Pressure and the lattice parameter a of NbSiAs (P4/nmm)

In this example, runs with PET-OMat-S in UPET are made at different settings of pressure until the lattice parameter a of NbSiAs (P4/nmm) lies within 0.002 Å of 3.515 Å. The setting can take only the values 0, 2, 4 and 6 GPa, and each run uses one of these.

The first run, at 2 GPa, gives 3.499 Å.
The value so far is too low. Since pressure usually shortens the lattice parameters, the next setting is 0 GPa, which gives 3.514 Å.
The result lies within the tolerance of the target value, and the search stops after two runs.